We want to find the biaxial strain in the (001) plane at which MgF2 (rutile) has a minimum direct gap of 9.01 eV, allowing a tolerance of 0.02 eV. The calculations use HSE06@PBE in GPAW. The geometries were taken from an earlier relaxation with PBE. Only the settings -1.5, 0, +1.5 and +3 % were available for the runs.

The initial setting is 0 %, and it gives 9.11 eV. The first value is too high. A run at -1.5 % is needed to establish the direction, and it gives 9.21 eV. From a straight line through the latest two values, the target falls at roughly +1.5 %. Running the nearest setting, +1.5 %, gives 9.00 eV. This lies within the tolerance, which completes the search.